Matching a desired formation energy within a set of crystals that contain germanium

We want to find, among 10 crystals that contain germanium, one whose formation energy is -2.75 eV/atom to within 0.10 eV/atom. Each candidate is calculated in turn with PBE in the unnamed plane-wave code. The table below lists the volume per atom of each candidate, taken from earlier calculations.

| candidate | volume per atom (Å³) |
|---|---|
| Zr2SiGeO8 (Cmmm) | 11.0 |
| TiGeO4 (P2_1/c) | 10.2 |
| GeFe2O4 (spinel) | 10.8 |
| CdAu2GeSe4 (I-42m) | 27.0 |
| HfSi3Ge2C2 (Pm) | 15.3 |
| Si5Ge3 (P1) | 19.6 |
| PdGe (P2_13) | 16.2 |
| SiGe7 (R3) | 21.5 |
| ZrHf2GeO8 (R3m) | 10.7 |
| LaGdGe2Sn2 (Pmm2) | 26.9 |

The choice is guided by a trend seen in earlier results for crystals that contain germanium: a larger volume per atom mostly comes with a higher formation energy.

A first calculation for SiGe7 yields a formation energy of 0.15 eV/atom. The value lies above the target, so the next candidate should have a smaller volume per atom. We choose ZrHf2GeO8 (10.7 Å³) and obtain -2.73 eV/atom. It matches the target of -2.75 eV/atom, and the search stops with this crystal.